We look for a crystal with a density of 6.46 g/cm³, give or take 0.20 g/cm³, among 14 crystals of space group Cm. The calculations use PBEsol in GPAW 26.7.0 and are done for one candidate at a time. For each candidate, the mean atomic mass is known in advance. It is listed here.

```
candidate,mean atomic mass (u)
Hf2Pt2SeS7,87.5
Al2InBi2As,110.3
Rb3Ge3I6BrCl2,92.4
Si5Ge2,40.8
TiSiGeN4,29.2
SiGe8Sn,72.8
SiGe6Sn,72.8
Si5C3,22.1
Si5GeC4,26.1
Co2WGeO7,44.2
Hf4Te3S5,104.8
AlGa,48.4
GeSn3C2,75.5
Lu2HfSiO7,60.8
```

Earlier calculations on crystals of space group Cm show that the density mostly increases with the mean atomic mass. This rule, which we apply only to crystals of space group Cm, guides the choice.

1. Starting with AlGa, we find a density of 4.74 g/cm³.
2. The value falls short, which points to a crystal with a higher mean atomic mass. For Hf2Pt2SeS7 (mean atomic mass 87.5 u) the calculation yields 7.06 g/cm³.
3. Drawing a straight line through the last two points, we expect the target near a mean atomic mass of 77.4 u. The closest remaining candidate is GeSn3C2, at 75.5 u, which yields 6.45 g/cm³.

Since this crystal meets the target, the search is finished after three runs.